Which of 13 crystals with the zinc-blende structure has a lattice parameter a of 5.0332 Å, within 0.0600 Å? To answer this, the lattice parameter a is calculated for one candidate at a time with PBEsol+D3 in GPAW 26.7.0.

The search is guided by the mean atomic mass, known for all candidates and given below.

```json
[
  {"candidate": "InAs", "mean atomic mass (u)": 94.9},
  {"candidate": "GeC", "mean atomic mass (u)": 42.3},
  {"candidate": "SnC", "mean atomic mass (u)": 65.4},
  {"candidate": "ZnSe", "mean atomic mass (u)": 72.2},
  {"candidate": "AlAs", "mean atomic mass (u)": 51.0},
  {"candidate": "ZnTe", "mean atomic mass (u)": 96.5},
  {"candidate": "ZnO", "mean atomic mass (u)": 40.7},
  {"candidate": "InN", "mean atomic mass (u)": 64.4},
  {"candidate": "GaAs", "mean atomic mass (u)": 72.3},
  {"candidate": "GaP", "mean atomic mass (u)": 50.3},
  {"candidate": "AlN", "mean atomic mass (u)": 20.5},
  {"candidate": "BeSe", "mean atomic mass (u)": 44.0},
  {"candidate": "AlSb", "mean atomic mass (u)": 74.4}
]
```

The choice is guided by earlier results for crystals with the zinc-blende structure: within that group, those with a higher mean atomic mass mostly show a larger lattice parameter a.

For GeC, the first candidate, the lattice parameter a comes out at 4.5692 Å. The value is too low. A crystal with a higher mean atomic mass is taken next, InN (64.4 u), and gives 4.9586 Å. A linear estimate from the last two results places the target at a mean atomic mass of about 68.6 u. The nearest remaining candidate is SnC, at 65.4 u, which yields 5.0093 Å. The search therefore ends here, after three runs, with this crystal as the answer.